### Al4AsP3 (P-43m): setting the maximum zone-centre phonon frequency without LO shift by biaxial strain in the (111) plane

The question is which biaxial strain in the (111) plane brings the maximum zone-centre phonon frequency without LO shift of Al4AsP3 (P-43m) to 422.89 cm⁻¹, within 0.70 cm⁻¹. Calculations with PBEsol in VASP answer it. The available settings are -0.75, 0, +0.75 and +1.5 %. No others can be run.

The search starts at -0.75 %. The result is 429.97 cm⁻¹. The first setting lay at the edge of the range. The resulting value was too high. The search could only continue in one direction. It continued with +0.75 %. The value there is 419.56 cm⁻¹.

A straight line through the last two runs reaches the target near +0.27 %. The nearest available setting is 0 %. It gives 423.18 cm⁻¹. This meets the target of 422.89 cm⁻¹ within the tolerance. The search stops after three runs.